This memo reports a search for the pressure at which Cu2ZnSnSe4 (I-4) has a volume per atom of 23.349 Å³, to within 0.070 Å³. All runs use PBE in GPAW. Only the following settings can be checked: 0, 0.5, 1 and 2 GPa.

At 0 GPa, the starting point, the result is 23.974 Å³. So far the value is too high, and pressure lowers the volume per atom. On that basis 1 GPa is next. Outcome: 23.568 Å³.

The next setting comes from a straight line through the last two runs, which hits the target at roughly 1.54 GPa. Nearest available is 2 GPa, with 23.199 Å³. Between 1 GPa and 2 GPa, which are adjacent settings, the results straddle the target of 23.349 Å³. Neither falls within tolerance, so the search stops with no setting found. 2 GPa comes closest with 23.199 Å³, and a straight line between the two results gives roughly 1.59 GPa.